The aim is to find, among 12 films that contain lithium, one with an electron affinity of 2.1 eV (tolerance 0.1 eV). Each candidate is calculated in turn with LAK in VASP. Structures were relaxed beforehand with PBEsol.

Below are the band gaps of the candidates, as found in earlier calculations.

| candidate | crystal structure | film | band gap (eV) |
|---|---|---|---|
| Li2ZrF6(10-10) | P-31m | 12.9 Å | 7.49 |
| LiCoO2(11-20) | R-3m | 7.0 Å | 0.38 |
| LiAg2BrCl2(11-20) | P3m1 | 5.8 Å | 2.64 |
| LiInTe2(11-20) | P3m1 | 9.0 Å | 1.66 |
| LiGaO2(100) | Pna2_1 | 13.5 Å | 2.57 |
| LiNbO3(001) | C2/c | 19.6 Å | 3.02 |
| Li4PCl(11-20) | R-3m | 10.5 Å | 1.64 |
| LiH(110) | rock salt | 9.9 Å | 3.71 |
| LiI(110) | rock salt | 6.3 Å | 3.68 |
| Li4NF(001) | I4_1/a | 9.8 Å | 0.94 |
| LiAlO2(001) | P4_12_12 | 7.8 Å | 4.34 |
| LiBeBO3(010) | P-1 | 11.9 Å | 5.21 |

For films that contain lithium, earlier results mostly pair a larger band gap with a smaller electron affinity, and this guides the search.

For LiH(110), the first candidate, the result is 0.9 eV. Below the target, hence LiInTe2(11-20) next, whose band gap of 1.66 eV is smaller. Result: 4.1 eV. The last two results, joined by a straight line, suggest a band gap of roughly 2.94 eV. The remaining candidate nearest to it, LiNbO3(001) at 3.02 eV, yields 3.5 eV. Too high. Next is LiI(110), with the larger band gap of 3.68 eV, giving 2.1 eV. LiI(110) reaches 2.1 eV, which meets the target.